Which of 12 crystals of space group R3m attains a longitudinal speed of sound of 3.469 km/s, within a tolerance of 0.100 km/s? Candidates are calculated in turn, at the SevenNet-l3i5 level in SevenNet.

The mean nearest-neighbour distance of every candidate is already known from previous calculations. The values are as follows.

```
candidate	mean nearest-neighbour distance (Å)
Al4InP5	2.393
Zn7Se5S2	2.433
GaIn3Sb2As2	2.689
CaHfO2F2	2.161
Y3GaInN5	2.359
TiNbPb2O6	2.117
Si3Sn7	2.670
CdGeN2	1.948
AlCdBiTe	2.775
ZrSiC2	1.993
NbCu3Se3S	2.386
MgPbTeSe	2.949
```

Earlier results for crystals of space group R3m show that those with a larger mean nearest-neighbour distance mostly have a lower longitudinal speed of sound, and this guides the choice of candidate.

First in line is MgPbTeSe, with a calculated longitudinal speed of sound of 3.270 km/s. The value lies below the target, and AlCdBiTe, whose mean nearest-neighbour distance of 2.775 Å is smaller, is tried next. The result is 2.990 km/s. Contrary to the rule of thumb, AlCdBiTe has moved away from the target, and so the mean nearest-neighbour distance cannot be the only factor. We carry on with the remaining candidates. To raise the result, a candidate with a smaller mean nearest-neighbour distance is needed, and GaIn3Sb2As2 (2.689 Å) is calculated next, giving 3.423 km/s. This is the crystal that was looked for, and no further candidates need be examined.